**Tuning the bulk modulus of Cd6SeS5 (Cm) through the share of S replaced by Te**

We searched for the share of S replaced by Te that gave Cd6SeS5 (Cm) a bulk modulus of 41.20 GPa, within 0.80 GPa. The calculations used PET-OMat-S in UPET. We could run the calculations at 0, 20, 60, 80 and 100 % and at no other settings.

The first run was at 20 %. It gave 47.50 GPa. That was too high. One run did not show which way to go, so we tried 80 %. It gave 37.99 GPa. From the last two runs, a straight line gave about 60 %. We took 60 %, the closest available. It gave 41.05 GPa. This was within the tolerance. The search stopped.

All runs described above are collected here, in the order in which they were done.

```
share replaced (%)  bulk modulus (GPa)
20                               47.50
80                               37.99
60                               41.05
```